The question is which strain along the line at right angles to a shortest lattice vector under uniaxial stress brings the band gap of BiSbTe2Se (single layer) to 1.19 eV, with a tolerance of 0.02 eV. It is answered with GLLB-SC calculations in GPAW. Before the present calculations, each structure was relaxed with r2SCAN. Only the following settings can be computed: 0, +1.5, +3 and +4.5 %.

The initial run is at 0 %. It gives 1.28 eV.

The first run used the setting at one end of the range. Its value was too high. Only settings on one side are left, so +3 % is next. It gives 1.03 eV.

From a straight line through the two latest points, the target lies at about +1.1 %. At +1.5 %, the nearest setting, the result is 1.20 eV.

This run is within the tolerance. No further settings are tried.